Finding the share of P replaced by As that gives AlP (zinc blende) a chosen lattice parameter a

At what share of P replaced by As does the lattice parameter a of AlP (zinc blende) come to 5.6213 Å, give or take 0.0100 Å? This search answers the question with PBE calculations run in ABINIT. Runs are available at 0, 25, 50, 75 and 100 % and at no other settings.

We begin at 25 % and obtain 5.5620 Å. The result is lower than wanted. Which way to move is not yet known from one run, so the next calculation is at 0 %. It gives 5.5086 Å. Drawing a straight line through the last two points puts the target near 53 %. We run the closest available setting, 50 %, and obtain 5.6166 Å. This is within the tolerance, so the search is complete.